### Which of the crystals of four elements had the wanted effective hole mass

Among 10 crystals of four elements, one was sought with an effective hole mass of 1.639 mₑ, within 0.050 mₑ. The r2SCAN calculations, run in VASP, took one candidate at a time.

Below are the candidates together with their band gap, as found in earlier calculations.

```
candidate           band gap (eV)
AlGa2InO6 (R3)                3.4
Zn2Pb3Te4Se (C2/m)            0.5
SiGe2SnO8 (Imm2)              2.6
KAs4IO6 (P6/mmm)              3.0
AlB3As2N2 (Cm)                0.4
CaZnCd2O4 (P-42m)             1.2
HfSi2GeO8 (Pm)                2.6
ZnCd5SeS5 (Cm)                1.5
Mg3Cd3Te5Se (P3m1)            1.2
CuSi2SnO6 (C2/c)              0.5
```

The choice of candidates drew on a pattern seen earlier in crystals of four elements: where the band gap was larger, the effective hole mass was mostly larger as well. The search began with Zn2Pb3Te4Se, which gave 0.415 mₑ. The value was too low, pointing to a larger band gap. The next candidate, SiGe2SnO8 with 2.6 eV, gave 1.337 mₑ. A linear estimate from the last two results pointed to a band gap of roughly 3.3 eV. The closest candidate left was AlGa2InO6 (3.4 eV), which gave 1.640 mₑ. The match was close enough to 1.639 mₑ, and the search among the crystals ended with this one.